The electron affinity is calculated with r2SCAN in VASP 6.6.1 for one candidate at a time, until one of 10 films that contain tin gives 4.2 eV within 0.1 eV. For each candidate, the band gap from previous calculations is shown in the table below.

| candidate | crystal structure | film | band gap (eV) |
|---|---|---|---|
| Ge3Sn(11-20) | R3m | 4.2 Å, H-capped | 1.932 |
| GeSnTeSe(11-20) | R3m | 4.2 Å | 1.093 |
| GeSnSe2(110) | Cmc2_1 | 8.3 Å | 0.954 |
| Sn4PbSe5(100) | I4/mmm | 4.2 Å | 1.428 |
| MgSnPbSe3(11-20) | P3m1 | 8.3 Å | 1.606 |
| SnS2(001) | Fd-3m | 10.5 Å | 1.228 |
| GeSn5C4(11-20) | R3m | 7.5 Å | 0.534 |
| Si2SnN4(010) | P2_1/m | 4.6 Å | 0.247 |
| SnPbTeSe(11-20) | R3m | 8.8 Å | 1.079 |
| SrSnS2(010) | P2_1/c | 11.7 Å | 2.006 |

In choosing among the candidates, use is made of the observation that, for films that contain tin, a larger band gap mostly goes with a smaller electron affinity. First, GeSnSe2(110) is calculated. Its electron affinity is 3.8 eV. This is too low, so a crystal with a smaller band gap is taken next: GeSn5C4(11-20), with 0.534 eV. It gives 4.2 eV. The crystal sought is thus identified after two runs.